To find out at which pressure the effective hole mass of ScInSi2O7 (C2) equals 2.584 mₑ to within 0.020 mₑ, a series of mBJ calculations was run in VASP. The geometries were not relaxed as part of these calculations, but had been relaxed beforehand with PBEsol. Only the settings 0, 3, 6 and 12 GPa were available for the runs.

The first run, at 0 GPa, gives 2.748 mₑ.
Run one used an end setting and came out too high. That leaves settings on one side only. Next is 3 GPa, which gives 2.671 mₑ.
From a linear estimate based on the last two runs, the target should be reached at about 6.4 GPa. Running at the nearest available setting, 6 GPa, gives 2.598 mₑ.
That is within the tolerance, so this run concluded the search.